Which of 11 crystals that contain yttrium has a mean nearest-neighbour distance of 2.62 Å, within 0.03 Å? To find out, I calculated the mean nearest-neighbour distance of the candidates one at a time with PBEsol in VASP. Below is the mean atomic mass of every candidate, which did not need to be calculated:

| candidate | structure | mean atomic mass (u) |
|---|---|---|
| YScAl2P4 | R-3m | 39.0 |
| YScAlN3 | Amm2 | 33.8 |
| Y3SnC | Pm-3m | 79.5 |
| YAlIn2N4 | Cmmm | 50.2 |
| YInN2 | Pmmn | 57.9 |
| YSc3Ga3In2Sb9 | P31m | 97.7 |
| KYO2 | R-3m | 40.0 |
| YIn3N4 | Cmmm | 61.2 |
| YCu3Au2O6 | C2/m | 64.1 |
| LuYZn17 | R3m | 72.4 |
| YV2BiO8 | I-4 | 44.0 |

For crystals that contain yttrium, earlier results indicate that the mean nearest-neighbour distance is mostly larger where the mean atomic mass is higher. The choice of candidates followed this.

The first calculation, for YV2BiO8, gave 1.84 Å. To bring the value up, the next crystal needed a higher mean atomic mass. I took Y3SnC, with 79.5 u, and the result was 2.62 Å. This crystal is therefore the one sought, found after two runs.